The aim is to find the share of Cl replaced by Br at which the density of Cs2AgAuCl6 (I4/mmm) reaches 5.207 g/cm³, within 0.040 g/cm³. This is determined by a series of PBEsol calculations in VASP 6.6.1. Within this study, a crystal can be evaluated at 0, 33.3, 50, 83.3 and 100 % only.

The first run, at 100 %, gives 5.345 g/cm³. The initial calculation was made at an extreme setting and produced a value above the target. This leaves only settings on one side, and the search proceeds to 50 %, for which the result is 4.964 g/cm³. According to a linear estimate based on the last two runs, the target should be met at about 82 %. At 83.3 %, the nearest setting that can be used, the result is 5.227 g/cm³. This value satisfies the tolerance, and the search therefore ends.